A series of PET-OMAD-S+D3(BJ) calculations in UPET was undertaken to establish the biaxial strain in the (0001) plane at which the density of GaSb (wurtzite) lies within 0.01 g/cm³ of 5.74 g/cm³. Only the settings -1, -0.5, 0, +0.5 and +1 % are open to calculation in the present work.

The initial run was made at -0.5 % and produced 5.83 g/cm³. It is established that stretching a crystal usually lowers its density. Given that the value so far is too high, the next setting to examine is +0.5 %, and its result is 5.75 g/cm³. The search is therefore complete, having required two runs in total.